**Which biaxial strain in the (010) plane brings HfTiV2O8 (Pm) to the target volume per atom?**

At which biaxial strain in the (010) plane does the volume per atom of HfTiV2O8 (Pm) come to 18.166 Å³, within 0.020 Å³? We answer this with PET-OMat-S calculations in UPET. We can only run the calculation at 0, +0.8, +1.6 and +2.4 %.

At 0 %, the first run gives 17.698 Å³. With the value too low at this point, the physics helps: stretching a crystal usually gives it more volume. Following that, the next setting is +1.6 %, which gave 18.009 Å³. From a straight line through the two latest points, the target should lie near +2.41 %. At +2.4 %, the nearest available setting, we get 18.179 Å³. That falls within the tolerance, which finishes the search after three runs.